### Screening crystals of space group R-3m by Fermi velocity

Using revTPSS in VASP, I calculated the Fermi velocity for one candidate at a time, to find which of 17 crystals of space group R-3m reaches 2.218 ×10⁵ m/s within 0.400 ×10⁵ m/s.

Earlier calculations provide the mean nearest-neighbour distance for all of the candidates, which I list here.

```
candidate,mean nearest-neighbour distance (Å)
InSn,3.2962
Si3Ge,2.4727
Fe2PBr,2.3321
AgSn,2.9276
Si3Sn,2.5304
CdSnAs2,2.8181
GeSn,2.6277
CdSiN2,1.8045
TlBi,3.4625
CdGeN2,1.8789
NiRu,2.5565
NiRh,2.5659
NiCu,2.4654
ZrTaC2,2.2626
NaTiS2,2.5593
RhRu,2.6707
FeNi,2.4814
```

The search was guided by a trend seen in earlier results for crystals of space group R-3m, namely that a larger mean nearest-neighbour distance mostly comes with a higher Fermi velocity.

1. The first calculation, for AgSn, gave 12.987 ×10⁵ m/s.
2. As the value was too high, I moved to CdSiN2, whose mean nearest-neighbour distance of 1.8045 Å is smaller. It gave 2.404 ×10⁵ m/s.

This crystal is therefore the one sought, found after two runs.